At which biaxial strain in its plane does the mean nearest-neighbour distance of Sb2TeSeS (single layer) reach 2.8885 Å, within 0.0020 Å? We answer this with a series of PBE calculations in GPAW 26.7.0. Only the settings 0, +1.5, +3 and +4.5 % were available for the calculations, and any answer must be drawn from them.

A first calculation at +4.5 % gives 2.9166 Å. The value so far was too high. Because stretching a crystal usually moves its atoms apart, the next run used +3 %, which gave 2.9023 Å. Following a linear estimate of about +1.6 % from the last two runs, we take the closest available setting, +1.5 %, which gives 2.8882 Å. The result falls within the tolerance, which ends the search after three runs.